### Which of the crystals that contain nickel has the desired density?

The question is which of 10 crystals that contain nickel has a density of 7.255 g/cm³, within 0.200 g/cm³. The density was calculated for one candidate at a time, with PBE in VASP.

The mean atomic mass of each candidate is already known and is listed below.

<table>
<tr><th>candidate</th><th>mean atomic mass (u)</th></tr>
<tr><td>NiIr4Si10 (I4/m)</td><td>74</td></tr>
<tr><td>ZnFeNi2 (Pmmm)</td><td>60</td></tr>
<tr><td>FeNiO2 (P2/m)</td><td>37</td></tr>
<tr><td>NiPb2 (Pnnm)</td><td>158</td></tr>
<tr><td>Al2NiCuRu (I4mm)</td><td>55</td></tr>
<tr><td>CoNi3Si4 (Pm)</td><td>43</td></tr>
<tr><td>CoNi2Si4Ge2 (Imm2)</td><td>48</td></tr>
<tr><td>AlNiCu2 (F-43m)</td><td>53</td></tr>
<tr><td>NiIrGe2 (Pmn2_1)</td><td>99</td></tr>
<tr><td>ErNiSb (half-Heusler)</td><td>116</td></tr>
</table>

For crystals that contain nickel, previous results indicate that the mean atomic mass and the density tend to rise together: where the mean atomic mass is higher, the density is mostly higher as well. This informs the order of candidates. The calculation for CoNi3Si4, the first candidate, gives 5.960 g/cm³. That is too low, so the next candidate should have a higher mean atomic mass: NiIr4Si10, at 74 u. It gave 8.102 g/cm³. A linear estimate from the last two points places the target near a mean atomic mass of 62 u. The closest remaining candidate is ZnFeNi2, at 60 u, which yielded 8.410 g/cm³. The result for ZnFeNi2 moved away from the target, against the rule of thumb, so the mean atomic mass is evidently not all that counts. Since the result is above the target, I chose a crystal with a lower mean atomic mass, namely AlNiCu2 (53 u), which gave 7.294 g/cm³. This is the crystal in question, and the search ends after four runs.